## A search over crystals of space group R3m that contain tellurium for a given minimum direct gap

Which of the 8 crystals of space group R3m that contain tellurium reaches a minimum direct gap of 0.18 eV, within 0.02 eV? The candidates are calculated in turn with PBE+D3, using SIESTA. Structural relaxation was carried out beforehand, with PBE+D3(BJ).

The following table gives the known mean atomic mass of every candidate.

```
candidate	mean atomic mass (u)
Bi2Sb2Te3Se3	128
Ga4TeSe2S	75
K4PbTeC	72
SbAsTe2S	97
Bi3SbTe6	151
Bi2Te2Se	150
Sb2Te2S	106
Ga2TeSe	87
```

In earlier results for crystals of space group R3m that contain tellurium, the mean atomic mass and the minimum direct gap mostly move in opposite directions: a higher mean atomic mass goes with a smaller minimum direct gap. This is used to select the next candidate. For Sb2Te2S, taken first, the result is 0.48 eV. Too high. We move to a higher mean atomic mass and take Bi2Te2Se, whose mean atomic mass is 150 u. The result is 0.40 eV. The value is above the target, which points to a higher mean atomic mass. Accordingly, Bi3SbTe6 (mean atomic mass 151 u) is calculated and gives 0.19 eV. This crystal is therefore the one that was sought, and the search ends here.